Using LDA in SIESTA, the Fermi velocity is calculated for one candidate after another, in order to find which of 13 crystals of space group Immm reaches 5.7 ×10⁵ m/s within 0.2 ×10⁵ m/s. The table below lists the mean nearest-neighbour distance of each candidate, as obtained in earlier calculations.

| candidate | mean nearest-neighbour distance (Å) |
|---|---|
| VNi2 | 2.4609 |
| Rh2Ru | 2.6308 |
| NiCu2 | 2.4475 |
| PdRh2 | 2.6557 |
| NbPd2 | 2.7581 |
| In2Pd | 2.8328 |
| Cu2Pt | 2.5568 |
| NiIr2 | 2.5799 |
| NbMo3 | 2.7136 |
| Pt2Mo | 2.7014 |
| Rh2Ir | 2.6495 |
| NiRh2 | 2.5545 |
| TiPd2 | 2.6457 |

Since earlier results for crystals of space group Immm show that a larger mean nearest-neighbour distance mostly accompanies a higher Fermi velocity, this relation serves as a guide in choosing among the candidates. For NiIr2, the first candidate, the calculation gives 3.8 ×10⁵ m/s. Since the value is too low, a candidate with a larger mean nearest-neighbour distance is chosen, namely PdRh2 (2.6557 Å). The calculation gives 3.3 ×10⁵ m/s. Against the rule of thumb, the result for PdRh2 lies further from the target. Evidently the mean nearest-neighbour distance does not account for everything, and the search goes on. To raise the result, the search moves to a larger mean nearest-neighbour distance: NbPd2, with 2.7581 Å, gives 5.7 ×10⁵ m/s. As this agrees with the target value of 5.7 ×10⁵ m/s within the tolerance, this crystal is the one sought.